### Searching crystals of space group P-3m1 that contain selenium for a target density

The aim is to find, among 9 crystals of space group P-3m1 that contain selenium, one whose density is 5.3 g/cm³ to within 0.1 g/cm³. Each candidate is calculated in turn with PBE+D3(BJ), using GPAW 26.7.0.

The table below lists the mean atomic mass of each candidate, which is already known.

```
candidate  mean atomic mass (u)
HfPt2Se6                    116
VPtSe4                       94
Ga2TeSe                      87
Ge2Se3S                      69
Zr2VSnSe8                    82
Zr2TeSe3                     91
ZrPtSe2S2                    85
Ti2VSnSe8                    75
Ti2Se3S                      61
```

To pick the next candidate, it helps that in earlier results for crystals of space group P-3m1 that contain selenium, those with a higher mean atomic mass mostly had a higher density. To start, we calculate Zr2TeSe3 and get 6.0 g/cm³. Being too high, this points towards a lower mean atomic mass. The candidate Zr2VSnSe8, with a mean atomic mass of 82 u, gives 5.9 g/cm³. The value lies above the target, and Ti2VSnSe8, whose mean atomic mass of 75 u is lower, is tried next. The result is 5.8 g/cm³. The result is too high, so the next mean atomic mass should be lower. Ge2Se3S has 69 u. It gives 5.3 g/cm³. So this is the one, and no further candidates need checking.